Finding the biaxial strain in the (001) plane that gives TiCd (P4/nmm) a desired Drude plasma energy

At which biaxial strain in the (001) plane does the Drude plasma energy of TiCd (P4/nmm) come to 4.248 eV, within a tolerance of 0.020 eV? To answer this, a series of PBEsol calculations was run in VASP. Calculations are available only at 0, +1, +2 and +3 %, so the answer can be given only in terms of these settings.

The first run, at 0 %, gives 4.293 eV. The opening run used a setting at the limit of the range, and its value turned out to be too high. This left only one side of the range open, so the search moved on to +1 %, where the value was 4.191 eV. The search ends without a setting that meets the tolerance. The target of 4.248 eV lies between the results at the neighbouring settings 0 % and +1 %, yet neither comes close enough, the nearer being 0 % with 4.293 eV. A straight line between the two results would reach the target at about +0.4 %.